Screening crystals that contain ruthenium for a desired density of states near the Fermi level

Calculations with optB88-vdW in VASP are used to find, among 11 crystals that contain ruthenium, a crystal with a density of states near the Fermi level of 1.1 states/eV per atom, within 0.1 states/eV per atom. The candidates are treated one at a time. Prior to these calculations, the crystal structures were relaxed with PBE.

The mean atomic mass of each candidate is already known and is listed in the following table.

\begin{tabular}{lr}
\hline
candidate & mean atomic mass (u) \\
\hline
CoIrRu (Imm2) & 117 \\
NaLaRu2O6 (P4/mmm) & 46 \\
RuWN2 (P6\_3/mmc) & 78 \\
CoNi2Ru (F-43m) & 69 \\
Sc2RuBiO6 (R3) & 50 \\
LiLaRu2O6 (P4/mmm) & 44 \\
IrRu (CsCl type) & 147 \\
KLaRu2O6 (P4/mmm) & 48 \\
ZrRu2N3 (I4/mmm) & 56 \\
ZrRu3B2 (P6/mmm) & 69 \\
TiTaCuRu (F-43m) & 98 \\
\hline
\end{tabular}

As earlier results for crystals that contain ruthenium show, those with a higher mean atomic mass mostly have a higher density of states near the Fermi level as well, and this relationship informs the order in which candidates are examined. As the first candidate, ZrRu3B2 is calculated, yielding a density of states near the Fermi level of 0.8 states/eV per atom. Since the result falls short of the target, the next candidate is chosen with a higher mean atomic mass. This is TiTaCuRu, with a mean atomic mass of 98 u, and its calculation yields 0.8 states/eV per atom. To raise the result, a candidate with a higher mean atomic mass is selected, namely CoIrRu (117 u). It yields 1.2 states/eV per atom. The deviation from the target lies within the tolerance. This crystal is accordingly the one sought, found after three runs.